For ZnTe (zinc blende), I want to know at which biaxial strain in the (111) plane the phonon-limited hole mobility at 300 K normal to the strained plane equals 314.2 cm²/(V s) to within 10.0 cm²/(V s). I run Quantum ESPRESSO with PBEsol at a series of settings to find out. Mobilities combine HSE06 bands (VASP) with GGA electron–phonon couplings (Quantum ESPRESSO). My runs are restricted to -0.5, 0, +0.5 and +1 %.

I started at 0 %, which gives 167.8 cm²/(V s). The value is below the target, and with a single point I cannot tell which way to move. I tried +0.5 % next and got 247.7 cm²/(V s).

On a linear estimate through the last two runs, the target lies at about +0.92 %. I used +1 %, the nearest available, and obtained 315.7 cm²/(V s). This is within the tolerance, so I stopped the search after three runs.

Below is the full list of my runs up to this point, given in the order I ran them.

| strain (%) | phonon-limited hole mobility at 300 K normal to the strained plane (cm²/(V s)) |
|---|---|
| 0 | 167.8 |
| 0.5 | 247.7 |
| 1 | 315.7 |